### Target volume per atom of Zn10TeSe8S (Cm): scan over biaxial strain in the (001) plane

The question was at which biaxial strain in the (001) plane the volume per atom of Zn10TeSe8S (Cm) would come to 22.55 Å³, with a tolerance of 0.04 Å³. Calculations with Stillinger-Weber in LAMMPS 22 Jul 2025 were used to answer it. The available settings were -3, -2, -1 and 0 %, and no runs were made at other values.

We started at 0 %, which gave 23.10 Å³. The result was too high, and it is known that stretching a crystal usually gives it more volume. The search therefore moved to -2 %, which gave 22.57 Å³. This was close enough to the target, and we stopped the search at that point.